**Screening of crystals of space group C2/m for a target volume per atom**

This section searches 13 crystals of space group C2/m for a volume per atom of 13.0 Å³, within 0.4 Å³. Calculations are done individually with VASP, using PBEsol. The mean atomic mass of each candidate is already known and is listed below.

```
candidate,mean atomic mass (u)
LaY5Nb2O14,45.1
Pb2TeO5,77.7
InCo2Sb,88.6
Y2ScGaN4,43.6
LaTaSn2O6,65.3
HfPtSn2Se8,103.6
Li2IrS3,50.4
Sc3InN4,38.2
YAl2GaN4,33.6
Zr6CN5,52.4
TiPt2SnS8,67.8
Ag2BiAsS4,78.5
NbV3S8,41.9
```

For crystals of space group C2/m, earlier results indicate that a higher mean atomic mass mostly goes with a larger volume per atom. The next candidate is chosen on this basis.

For Sc3InN4, the first candidate, the calculated volume per atom is 11.5 Å³.

The result falls short of the target. The next candidate has a higher mean atomic mass: LaY5Nb2O14 (45.1 u), which gives 13.1 Å³.

This is the required crystal. The search is complete after two runs.